Solving for the share of Se replaced by S at which Se (Pm-3m) reaches a target mean nearest-neighbour distance

The question is at which share of Se replaced by S the mean nearest-neighbour distance of Se (Pm-3m) reaches 2.605 Å. A tolerance of 0.010 Å is allowed. Calculations with PBEsol in VASP 6.6.1 answer it. Only the following settings can be computed: 0, 25, 50, 75 and 100 %.

The search begins at 0 %. This gives 2.787 Å.
An extreme setting was tried first. The value there is too high. Only one direction is left open. Setting 50 % is run next. It yields 2.643 Å.
The step helped, but not enough. We continue to 75 %. This gives 2.610 Å.
This matches the target of 2.605 Å within the tolerance. The search ends after three runs.